# Finding a crystal with a given effective electron mass among crystals that contain titanium

The task: find one of 11 crystals that contain titanium whose effective electron mass is 0.44 mₑ, within 0.05 mₑ. We calculate candidates one by one with PBE in the unnamed plane-wave code.

Here is the minimum direct gap of each candidate, as known from earlier calculations.

```json
[
  {"candidate": "ZrHfTi2O8 (C222)", "minimum direct gap (eV)": 2.221},
  {"candidate": "ZrTi2Pb3O9 (P4/mmm)", "minimum direct gap (eV)": 1.680},
  {"candidate": "SrTiO3 (I4/mcm)", "minimum direct gap (eV)": 1.929},
  {"candidate": "Mg2TiSiO6 (R3)", "minimum direct gap (eV)": 3.451},
  {"candidate": "TiSiC2 (P-4m2)", "minimum direct gap (eV)": 0.440},
  {"candidate": "TiZnO3 (Pna2_1)", "minimum direct gap (eV)": 2.838},
  {"candidate": "Ba2SrTi3O9 (Cmmm)", "minimum direct gap (eV)": 1.944},
  {"candidate": "Ti3Sn3N8 (P-6)", "minimum direct gap (eV)": 1.476},
  {"candidate": "HfTiGe2O8 (Immm)", "minimum direct gap (eV)": 1.448},
  {"candidate": "NaLaTi4Pb2O12 (P-42m)", "minimum direct gap (eV)": 1.835},
  {"candidate": "ZrTiO4 (P2/c)", "minimum direct gap (eV)": 2.829}
]
```

Among crystals that contain titanium, a larger minimum direct gap mostly goes with a larger effective electron mass, as earlier results show. This guides our next pick. The first candidate is NaLaTi4Pb2O12. Its effective electron mass comes out as 0.69 mₑ. Above the target. Next comes Ti3Sn3N8, with a smaller minimum direct gap of 1.476 eV. It gives 0.46 mₑ. This is the crystal we are looking for, so the search ends.